Screening crystals that contain hafnium for a chosen density

The target is a density of 7.939 g/cm³, within 0.300 g/cm³. The candidates are 14 crystals that contain hafnium. Each run uses PBEsol in GPAW on one candidate. Each candidate appears below with its known mean atomic mass.

```
candidate,mean atomic mass (u)
Hf2Te2HF3 (Fmmm),84
HfRh3 (Cu3Au type),122
HfTaSi2Ge2 (C2),93
HfSi4C5 (P3m1),35
HfGeSn2P4 (Cm),77
Hf2SeN2 (Immm),93
Hf2TaSiC2 (P3m1),98
HfTiO4 (P4/nbm),48
Hf3SnO8 (I-42m),65
HfGe2 (Fddd),108
HfTaSi2 (R-3m),104
HfTaVC2 (R3m),87
HfTaSiGe (P2_1/m),115
HfAlRu3N3 (P-6m2),69
```

For crystals that contain hafnium, earlier results link mean atomic mass and density. A higher value of one mostly comes with a higher value of the other. The choice of candidates follows this.

Candidate 1 is HfSi4C5, with a density of 5.111 g/cm³. The value is below the target. The next candidate should have a higher mean atomic mass. Hf3SnO8 has 65 u, and it gives 9.749 g/cm³. A straight line through the last two results puts the target at a mean atomic mass of about 53 u. Among the remaining candidates, HfTiO4 comes nearest, at 48 u. It gives 7.781 g/cm³. This is within the tolerance. This crystal is the one sought.